# Search over strain along [0001] under uniaxial stress for a chosen minimum direct gap of Al3GaO6 (R-3)

Search over strain along [0001] under uniaxial stress for Al3GaO6 (R-3): the minimum direct gap should come to 4.80 eV within 0.04 eV. Calculations: PBEsol, SIESTA 5.4.2. The available settings are -3, -1.5, 0, +1.5 and +3 %, and no runs can be made at other values.

Starting at -1.5 %, the result is 4.87 eV.
This is too high, but one point gives no direction. Trying 0 %, which gives 4.69 eV.
Neither -1.5 % nor 0 % gives a result within the tolerance, although the target of 4.80 eV lies between them and no setting lies between the two. The nearer result comes from -1.5 %: 4.87 eV. Interpolating linearly gives roughly -0.9 % for the setting that would hit the target.